## Matching a wanted volume per atom within crystals that contain gallium

The task is to find, among 11 crystals that contain gallium, a crystal whose volume per atom is 11.73 Å³ within 0.50 Å³. Calculations with r2SCAN in VASP 6.6.1 treat one candidate after another.

The table below gives the known mean atomic mass of every candidate.

| candidate | mean atomic mass (u) |
|---|---|
| ScAlGa2N4 (Pm) | 33.43 |
| NbGa2 (P6/mmm) | 77.45 |
| GaInSb2 (R-3m) | 107.02 |
| AlGaSbN (P3m1) | 58.12 |
| AlGa3P4 (P-4m2) | 45.01 |
| NbGaPt (half-Heusler) | 119.24 |
| Mg2Sc3GaO8 (R-3m) | 27.23 |
| GaRu3 (I4/mmm) | 93.23 |
| Ga2SeS (Pmn2_1) | 62.62 |
| Al2Ga2SbAs3 (P3m1) | 67.49 |
| ScGaN2 (P4/nmm) | 35.67 |

Within crystals that contain gallium, earlier results link a higher mean atomic mass to a larger volume per atom in most cases. This points the search to the next candidate.

We begin with NbGaPt. Its volume per atom comes out as 18.24 Å³.

The last value is too high. A lower mean atomic mass points to NbGa2, at 77.45 u, which gives 15.92 Å³.

This is too high, so a crystal with a lower mean atomic mass is next: AlGaSbN, with 58.12 u. It gives 19.12 Å³.

The calculation for AlGaSbN moved away from the target. The mean atomic mass is therefore not the only guide, but the search goes on. Since the value exceeds the target, ScAlGa2N4 follows, with a lower mean atomic mass of 33.43 u. It yields 11.91 Å³.

This crystal is therefore the one sought, and the search ends after four runs.